Among 13 crystals that contain boron, we seek one with a formation energy of -0.8403 eV/atom ± 0.0500 eV/atom, computing candidates in turn with PBEsol using Quantum ESPRESSO 7.5. Earlier calculations give the volume per atom of each candidate:

| candidate | volume per atom (Å³) |
|---|---|
| CuBS2 (I-42d) | 13.738 |
| GaB2AsN2 (P3m1) | 10.349 |
| AlB2N3 (P3m1) | 7.369 |
| B3Sb2P (I-4m2) | 15.549 |
| InB5N6 (Cm) | 7.816 |
| In3BP4 (P-43m) | 21.130 |
| GaBAsN (R3m) | 12.725 |
| FeB (Pnma) | 7.717 |
| Al2GaBSb4 (Pmm2) | 25.883 |
| Al5BN6 (P3m1) | 9.761 |
| AlBBiAs (R3m) | 21.800 |
| Ga2InBAs4 (Pm) | 21.462 |
| B7Sb2As2P3 (R3m) | 13.877 |

The choice is guided by earlier results for crystals that contain boron: those with a larger volume per atom mostly have a higher formation energy.

1. The first candidate, AlBBiAs, gives 0.2015 eV/atom.
2. This is too high, so a crystal with a smaller volume per atom follows: InB5N6 (7.816 Å³), giving -0.8154 eV/atom.

This crystal is the one sought, and the search ends.